Among 10 crystals with the Heusler structure, one with a Young's modulus of 88.0 GPa to within 4.0 GPa was sought. Candidates were calculated one at a time with PBEsol in Quantum ESPRESSO. Listed below is the mean nearest-neighbour distance for each candidate, as known from earlier calculations.

\begin{tabular}{lr}
\hline
candidate & mean nearest-neighbour distance (Å) \\
\hline
Cd2AgAu & 2.8645 \\
Cs2HgS & 3.5735 \\
ZrZnAg2 & 2.8151 \\
ScAlPd2 & 2.7285 \\
TiAlRu2 & 2.6086 \\
TaInNi2 & 2.6394 \\
Y2AgAu & 3.0846 \\
LiAg2Si & 2.6729 \\
ScInCu2 & 2.7315 \\
YInPd2 & 2.8958 \\
\hline
\end{tabular}

The choice of candidates was guided by earlier results for crystals with the Heusler structure, in which those with a larger mean nearest-neighbour distance mostly show a lower Young's modulus.

The search opens with TiAlRu2, whose Young's modulus comes out at 263.3 GPa. The value lies above the target. The search therefore moves to Cs2HgS, whose mean nearest-neighbour distance of 3.5735 Å is larger, and obtains 22.1 GPa. Below target. Next is Y2AgAu, chosen for its smaller mean nearest-neighbour distance (3.0846 Å), with the result 86.9 GPa. Because this result lies within the tolerance, this crystal is the one sought, identified after three runs.